## Crystals of space group Pm screened for a wanted minimum direct gap

Among 13 crystals of space group Pm, we looked for a minimum direct gap of 0.323 eV, within 0.030 eV. The minimum direct gap was computed with PBE in VASP for one candidate at a time. For each candidate, the mean nearest-neighbour distance is known from earlier calculations, as shown in the following table.

```
candidate     mean nearest-neighbour distance (Å)
Ga2InBN4                                    1.802
Al4Te2SeS                                   2.501
Al2In2SbAs2P                                2.514
Ta3B3N8                                     1.700
Sc3GaN4                                     2.080
ScAlIn2N4                                   2.024
Zn3PbTe2Se2                                 2.599
LiAgCO3                                     1.543
Al2Ga6P7N                                   2.279
Ta2NbPO10                                   1.779
ZrMoO5                                      1.891
Zr3TiSe2O6                                  2.111
Zn2Cd2SeS3                                  2.444
```

Among crystals of space group Pm, a larger mean nearest-neighbour distance mostly goes with a smaller minimum direct gap, according to earlier results. This trend guided the search.

For ZrMoO5, the first candidate, the minimum direct gap is 1.273 eV.

The result exceeds the target. Al2In2SbAs2P, with its larger mean nearest-neighbour distance of 2.514 Å, gives 0.318 eV.

The result is within the tolerance, so the search ends with this crystal after two runs.